**Which of the point defects in crystals that contain mercury has the wanted change in volume per atom**

Among 11 point defects in crystals that contain mercury, which one has a change in volume per atom of -0.79 %, within 0.10 %? LDA calculations in CP2K 2026.2 are run for one candidate at a time. Known distance to the site's neighbours, taken from earlier calculations, per candidate:

| candidate | crystal structure | defect | mean distance to neighbours (Å) |
|---|---|---|---|
| Cu2HgGeS4 | I-42m | Zn-doped, cell of 32 atoms | 2.3530 |
| CdHgSeS | P3m1 | I-doped, cell of 36 atoms | 2.9700 |
| ZnHgTeS | Pmm2 | As-doped, cell of 32 atoms | 2.4583 |
| HgZnTe2 | P3m1 | Cl-doped, cell of 36 atoms | 2.9596 |
| Cd2HgS3 | Imm2 | Al-doped, −0.75% biaxial strain in the (001) plane, cell of 30 atoms | 2.2737 |
| CdHgTeSe | R3m | Al-doped, cell of 28 atoms | 2.5032 |
| ZnCd5Hg2Se8 | Cm | S-doped, cell of 32 atoms | 2.5242 |
| Ti2HgSn | Pmmm | 12.5% Bi | 2.9775 |
| MgZn3Hg2Te6 | Cm | 16.7% As | 2.5219 |
| CuAgHgGeTe4 | I-4 | Sb-doped, cell of 32 atoms | 2.8466 |
| HgS | zinc blende | As-doped, cell of 54 atoms | 2.4825 |

The choice follows a trend seen in earlier results for point defects in crystals that contain mercury. There, a larger distance to the site's neighbours mostly means a larger change in volume per atom.

First candidate: MgZn3Hg2Te6 with 16.7% As, with -4.13 %. Below the target. A larger distance to the site's neighbours is needed, so I-doped CdHgSeS comes next, with 2.9700 Å. Its result is 2.22 %. Too high. Next is a crystal with a smaller distance to the site's neighbours, S-doped ZnCd5Hg2Se8 at 2.5242 Å. Result: -0.78 %. This crystal meets the target. Done.